### The strain along [0001] under uniaxial stress at which AlGaIn2O6 (R3) reaches a target band gap

We searched for the strain along [0001] under uniaxial stress at which the band gap of AlGaIn2O6 (R3) equals 1.940 eV to within 0.005 eV. All runs used PBE as implemented in Quantum ESPRESSO 7.5. The accessible settings are restricted to 0, +1, +2 and +3 %.

The initial run at 0 % resulted in 1.964 eV. Starting at the limit of the range, the first run gave too high a value. The remaining settings all lie on one side of it. Of these, +1 % comes next. Its run gives 1.940 eV. This lies within the tolerance of the target value. No further runs are needed.